### The effective hole mass of crystals of space group Cm: locating a crystal with a wanted value

Here it is shown how one of 9 crystals of space group Cm can be found with an effective hole mass within 0.02 mₑ of 0.68 mₑ. Each calculation is made with r2SCAN in the unnamed plane-wave code and covers a single candidate. The band gap of each candidate is known from earlier calculations and is listed in the following table.

| candidate | band gap (eV) |
|---|---|
| ZnCu2SiSeS3 | 1.4 |
| AlGa2InSbAs3 | 0.7 |
| Al3Ga5As4P4 | 1.7 |
| Al2InB3As6 | 0.4 |
| Zn3In3As2PTe3 | 0.7 |
| ScAl3Ga2N6 | 3.5 |
| Al3InSbAs3 | 1.2 |
| Ga5As4P | 1.2 |
| CuAg2Se2C3SN3 | 2.2 |

The choice of candidates can be guided by earlier results for crystals of space group Cm. In those, the effective hole mass was mostly larger when the band gap was larger.

1. To begin with, the effective hole mass of Al3Ga5As4P4 is calculated. It is 0.22 mₑ.
2. A larger band gap should bring the value up, so CuAg2Se2C3SN3 is chosen, with 2.2 eV. Its result is 0.67 mₑ.

Since the result is close enough to the target, 0.68 mₑ, this crystal is taken as the answer.